Finding a crystal with a target maximum zone-centre phonon frequency without LO shift among crystals that contain aluminium

Our target is a maximum zone-centre phonon frequency without LO shift of 449.6 cm⁻¹, with a tolerance of 20.0 cm⁻¹, somewhere among 11 crystals that contain aluminium. We calculate the candidates one by one with PBEsol in VASP 6.6.1. We already have the mean atomic mass for all candidates, as listed here.

| candidate | structure | mean atomic mass (u) |
|---|---|---|
| AlCuTe2 | Pmn2_1 | 86 |
| Al3In2P5 | Imm2 | 47 |
| YAl2InN4 | I-4 | 39 |
| AlPb2SbO6 | P4/mmm | 66 |
| Al3InN4 | Pm | 31 |
| GaAlSb2 | R-3m | 85 |
| CrAlMo | I4mm | 58 |
| Al3Sb2As | I-4m2 | 67 |
| MgAl2C2 | P-3m1 | 20 |
| Al3Cu2Ag | P2/m | 53 |
| GaAlN2 | C2/m | 31 |

For crystals that contain aluminium, earlier results suggest that the maximum zone-centre phonon frequency without LO shift is mostly lower when the mean atomic mass is higher. The choice of candidates follows this trend.

Our first calculation, for GaAlSb2, gives a maximum zone-centre phonon frequency without LO shift of 211.6 cm⁻¹. Since the value is too low, we pick CrAlMo, whose mean atomic mass is lower at 58 u. The calculation gives 361.2 cm⁻¹. A straight line through the last two results puts the target at a mean atomic mass of about 42 u. Of the candidates left, YAl2InN4 comes nearest (39 u), and it gives 672.8 cm⁻¹. The linear estimate from the last two results is a mean atomic mass of about 53 u. We take Al3Cu2Ag, the nearest candidate left with 53 u, and obtain 327.2 cm⁻¹. Fitting a straight line to the last two results places the target at a mean atomic mass of about 48 u. Al3In2P5, at 47 u, is the closest of those left, and its result is 437.0 cm⁻¹. Its result is within the tolerance, so the search stops here with this crystal as the answer.